# Biaxial strain in the (100) plane as a control parameter for the volume per atom of FeNi4Ir2Ge (P4/mmm)

This protocol describes a search for the biaxial strain in the (100) plane at which the volume per atom of FeNi4Ir2Ge (P4/mmm) equals 12.17 Å³ within 0.01 Å³. All runs use MACE-MPA-0 in MACE. Keep in mind that calculations are possible at -1.5, -1, -0.5 and 0 % and at no other settings.

We start at 0 % and obtain 12.36 Å³. Known from physics: stretching a crystal usually gives it more volume. With the current value too high, the search moves to -1 % and obtains 12.23 Å³. A straight line through the two latest points gives about -1.46 %. We run the nearest available setting, -1.5 %, and get 12.17 Å³. This lies within the tolerance around the target of 12.17 Å³, so the search ends after three runs.